The aim is to find the shear strain between [100] and [010] that gives HfVSi4 (Amm2) a mean nearest-neighbour distance of 2.4953 Å, within 0.0030 Å. This is worked out with a series of calculations using PET-OMat-S in UPET 0.3.1. Runs are possible at 0, +2.25, +4.5 and +6.75 %, and at no other settings.

The search opens at 0 %, with a result of 2.5153 Å.

The opening run sat at one end of the range of settings, and its value was too high. With only one direction left to explore, we move to +2.25 %, which produces 2.4965 Å.

This is close enough to the target of 2.4953 Å, and the search stops.